The aim is to find which of 9 crystals of four elements has an effective electron mass of 0.66 mₑ, within 0.02 mₑ. The effective electron mass is calculated for one candidate at a time with PBEsol in GPAW 26.7.0.

For each candidate, the band gap was already available from earlier calculations:

| candidate | band gap (eV) |
|---|---|
| Ba3AsPS8 (P3m1) | 1.00 |
| Rb2AlInSe4 (I-42m) | 2.11 |
| Lu2VPO8 (I-4m2) | 3.08 |
| Na2TaNbO6 (Pmm2) | 2.15 |
| BaCdC2O6 (R-3m) | 2.76 |
| BaSr2Ti3O9 (P-3m1) | 1.81 |
| MgZn5Te3Se3 (P3m1) | 0.69 |
| Ba2SrTi3O9 (Pm) | 1.99 |
| AlGaIn2O6 (R3) | 1.96 |

Among crystals of four elements, a larger band gap has mostly come with a larger effective electron mass in earlier results. The search used this to decide which candidate to try.

We start with MgZn5Te3Se3, which gives an effective electron mass of 0.12 mₑ. Because this is too low, we move to a larger band gap and calculate BaSr2Ti3O9, whose band gap is 1.81 eV. This gives 0.55 mₑ. A straight line through the last two results puts the target at a band gap of about 2.10 eV. Of the remaining candidates, Rb2AlInSe4 comes nearest (2.11 eV), and it gives 0.24 mₑ. Against the rule of thumb, Rb2AlInSe4 gives a result further from the target. The band gap alone therefore does not decide the outcome, and the search goes on. Since the value is too low, the next candidate is BaCdC2O6, with a larger band gap of 2.76 eV. Its result is 0.65 mₑ. This is within the tolerance, and the search ended after four runs with this crystal.